**Dependence of the band gap of BaTe (rock salt) on pressure**

For BaTe (rock salt), the aim is a band gap of 2.48 eV within 0.01 eV, reached by varying the pressure. The runs use G0W0@PBE in VASP 6.6.1. All structures had been relaxed with PBEsol prior to the calculations reported here. Runs can be carried out at 0, 1, 2 and 3 GPa, and at no other setting.

At 1 GPa, the initial run gives 2.39 eV.

To learn which way to move from a value below the target, a second calculation is carried out at 0 GPa. It gives 2.48 eV.

With the result inside the tolerance, the search is complete after two runs.